Our goal: tune the pressure until the volume per atom of CoNiRuSi6 (P3m1) comes to 13.701 Å³, to within 0.020 Å³. Each run is a MACE-MPA-0 calculation done in MACE 0.3.16. The settings we can run are 0, 1.5, 3 and 4.5 GPa, and those are the only ones available to us.

We begin at 0 GPa, which gives 13.817 Å³. The result is too high. It helps to recall that pressure lowers the volume per atom. Following that, we try 3 GPa, which gives 13.582 Å³. If we draw a straight line through the last two points, it hits the target near 1.5 GPa. So we run at 1.5 GPa, the closest available setting, and get 13.695 Å³. This result is close enough to the target of 13.701 Å³, which ends the search.